A crystal with an electron affinity of 2.076 eV, within 0.080 eV, was searched for among 13 films that contain scandium. To this end, the electron affinity was computed with VASP, using PBEsol, for one candidate at a time. The mean nearest-neighbour distance of each candidate, as known from earlier calculations, is listed in the following table.

| candidate | crystal structure | film | mean nearest-neighbour distance (Å) |
|---|---|---|---|
| ScNiSb(110) | half-Heusler | 8.5 Å | 2.516 |
| ScInTeS(11-20) | – | 7 Å, Te at the surface | 2.679 |
| Sc3AlInN5(110) | I4mm | 6.7 Å | 2.112 |
| ScTlSe2(11-20) | R-3m | 7.8 Å | 2.713 |
| ScN(110) | rock salt | 9.5 Å | 2.110 |
| Sc2GaInN4(110) | P4/mmm | 11.2 Å | 2.150 |
| Y3ScO6(0001) | – | 10 Å, Sc at the surface | 2.108 |
| ScAl5SeC3S2(10-10) | – | 10 Å, Sc at the surface | 2.036 |
| Sc2Si2O7(110) | C2/m | 5.1 Å | 1.709 |
| LaScO3(100) | Pnma | 8.7 Å | 2.109 |
| YSc2In3N6(100) | C2/m | 20.9 Å | 2.264 |
| Sc2GaN3(110) | I4/mmm | 6.6 Å | 2.122 |
| ScAlGaN3(110) | I4mm | 4.3 Å | 2.031 |

Earlier results for films that contain scandium show that those with a larger mean nearest-neighbour distance mostly have a larger electron affinity. This trend was used to guide the choice of candidates.

The calculation for Y3ScO6(0001), chosen as the first candidate, yielded 1.772 eV. A crystal with a larger mean nearest-neighbour distance was required, since the result was too low. For Sc2GaInN4(110), with 2.150 Å, the calculation yielded 3.994 eV. The result lay above the target. Accordingly, a candidate with a smaller mean nearest-neighbour distance was selected, namely LaScO3(100) (2.109 Å), which gave 2.106 eV. Agreement within the tolerance was thereby obtained, and the search among the crystals was ended after three runs.